What biaxial strain in the (001) plane gives WO3 (ReO3 type) the minimum direct gap we want?

At which biaxial strain in the (001) plane does the minimum direct gap of WO3 (ReO3 type) reach 2.235 eV, give or take 0.009 eV? Calculations with TASK in GPAW can answer that. The atomic positions and cell shapes come from an earlier relaxation with r2SCAN. Runs are possible at 0, +0.8, +1.6 and +2.4 %, and at no other settings.

At 0 %, the first calculation comes out at 2.336 eV. The opening run sat at one end of the range of settings, and its value was too high. With only one direction left to explore, we move to +0.8 %, which produces 2.287 eV. The linear estimate from the last two runs is about +1.65 %. The nearest setting to that is +1.6 %, and the run there gives 2.231 eV. This is close enough to the target of 2.235 eV, and the search stops.